### Tuning the lattice parameter b of TaSnS4 (single layer) by share of S replaced by Se

The aim was to find the share of S replaced by Se at which the lattice parameter b of TaSnS4 (single layer) reached 6.54 Å, within 0.01 Å. This was done with WC calculations in GPAW. Runs could be performed only at 0, 25, 62.5, 87.5 and 100 %.

A first run was made at 100 % and gave 6.74 Å. At the outermost setting the value was too high. This left the settings on one side only, and of these 62.5 % was taken next. It gave 6.66 Å. A straight line through the last two runs reached the target at about 6 %. The nearest available setting was 0 %, which gave 6.45 Å. Drawing a straight line through the last two results placed the target near 27 %. The closest setting available was 25 %, and it gave 6.54 Å. That value was close enough to 6.54 Å, and no further runs were made. In total the search took four runs.